For ZrRu (CsCl type), the question is which share of Zr replaced by Sc brings the lattice parameter a to 3.1766 Å within 0.0030 Å. Calculations with PET-OMAD-S in UPET were used to find out. It should be said that runs could only be carried out at 0, 25, 50, 75 and 100 %, and no intermediate settings were considered.

Starting at 100 % gives a value of 3.1641 Å. The first run used the setting at one end of the available range, and the value it gave was too low. This meant that only the settings on one side of it were left to try, so the next run used 75 %, which gave 3.1770 Å.

This is within the tolerance, so the search ended here. Interpolation between the runs places exactly 3.1766 Å at about 75.8 %.